We want the strain along [100] under uniaxial stress that brings the transverse strain of NbW3SeS7 (Cm) to -0.174 %, with a tolerance of 0.040 %. To find it, we run calculations with GFN1-xTB in tblite at several settings. For this exercise, a calculation can be done at -2, -1, +1 and +2 %, but not in between or beyond these values.

At -2 %, the first calculation gives 0.477 %. The current value is too high, and a crystal that is stretched in one direction usually shrinks across it. Both together point to +1 % as the next setting. Running it gives -0.193 %. That is within the tolerance of the target, so no further runs are needed.